The aim is to identify the biaxial strain in the (110) plane for which the transverse speed of sound of Al2Os (I4/mmm) equals 3.95 km/s to within 0.01 km/s. This is addressed by calculations with Quantum ESPRESSO 7.5 at the PBEsol level. Only the settings -1, -0.5, 0, +0.5 and +1 % could be sampled in the runs.

The first calculation, at 0 %, gives 3.91 km/s.
A second run is required because the first value lies below the target and a single point does not indicate the direction. At −0.5 %, 3.94 km/s is obtained.
This is within the tolerance of the target, 3.95 km/s, and the search was ended after two runs.